**Screening films that contain sulfur for a target ionisation energy**

This search covers 9 films that contain sulfur and targets an ionisation energy of 5.6 eV within 0.1 eV. The ionisation energy is calculated for each candidate in turn, with r2SCAN in the unnamed plane-wave code. The geometries used here come from earlier relaxations with PBEsol. For each candidate, the band gap is already known from earlier calculations:

| candidate | crystal structure | film | band gap (eV) |
|---|---|---|---|
| ZnGa2S4(101) | I-42m | 13.9 Å | 2.45 |
| CsAg3S2(100) | C2/m | 7.3 Å | 1.25 |
| Zn4CdS5(11-20) | R3m | 3.8 Å | 3.03 |
| ZnHgSeS(11-20) | R3m | 16.3 Å | 1.16 |
| CuBiS2(100) | Pnma | 15.4 Å | 0.35 |
| MgZn4Se4S(11-20) | R3m | 8.0 Å | 2.71 |
| Mg5Se2S3(010) | Cm | 6.1 Å | 3.40 |
| ZrS2(001) | P2_1/c | 12.4 Å | 1.31 |
| Li3PS4(100) | I-42m | 13.9 Å | 2.47 |

Earlier results for films that contain sulfur show that those with a larger band gap mostly have a higher ionisation energy, which guides our choice among them.

The first candidate is MgZn4Se4S(11-20), with an ionisation energy of 6.1 eV.

The value is above the target. The next candidate should have a smaller band gap. ZnGa2S4(101) has 2.45 eV, and it gives 6.6 eV.

The result for ZnGa2S4(101) breaks the rule of thumb, a reminder that the band gap is not the only factor. The search continues. To bring the value down, the search moves to a smaller band gap and takes CsAg3S2(100) (1.25 eV), which gives 4.1 eV.

The value is too low, and ZrS2(001), having a larger band gap of 1.31 eV, is therefore examined. It gives 5.6 eV.

ZrS2(001) meets the target with 5.6 eV, after four runs.